Among 11 crystals that contain lead, a crystal with a density of 9.81 g/cm³, within 0.20 g/cm³, is sought. Each density comes from a PET-OMAD-S calculation in UPET 0.3.1, done one candidate after another. The table lists the mean atomic mass of each candidate, which is already known.

```
candidate           mean atomic mass (u)
LaSnPb2 (P4/mmm)                     168
Ti2SnPbS6 (P4/mmm)                    61
InAg6Pb (P4/mmm)                     121
Sr6SnPbO2 (Fm-3m)                     88
SrPbTe2 (P4/mmm)                     138
CdPbTe2 (P3m1)                       144
Ge5SnPb4 (I-4)                       131
Ba3PbTe4 (Pm-3m)                     141
BeSnPbSe3 (P3m1)                      95
LaPdPb2 (P4/mmm)                     165
Pb4Te3Se (C2/m)                      161
```

Guiding the choice here is a trend from earlier results for crystals that contain lead, in which a higher mean atomic mass mostly comes with a higher density. BeSnPbSe3 is the first candidate. Its density is 6.50 g/cm³. Too low. Next comes CdPbTe2, whose mean atomic mass is higher at 144 u, and it gives 6.01 g/cm³. With CdPbTe2, the result moved away from the target, against expectation from mean atomic mass. Other factors play a part, and the search goes on. Since the result is too low, LaSnPb2 is chosen for its higher mean atomic mass (168 u). It gives 9.77 g/cm³. That value lies within the tolerance, and the search among crystals ends here after three runs.